The mean nearest-neighbour distance of HgCdSe2 (P3m1) was to be brought to 2.647 Å, within 0.001 Å, by choice of the biaxial strain in the (0001) plane. The runs used PBEsol in SIESTA. The set of settings was fixed in advance at -1, -0.5, 0, +0.5 and +1 %, so runs could be made at these values only.

At +1 %, the first run gave 2.663 Å. The result up to this point was too high, and stretching a crystal usually moves its atoms apart. The search therefore went on with +0.5 %, which gave 2.659 Å. The last two runs, joined by a straight line, met the target near −1.00 %. The next run used −1 %, as near as was available, and gave 2.646 Å. That met the target of 2.647 Å within the tolerance, so the search stopped.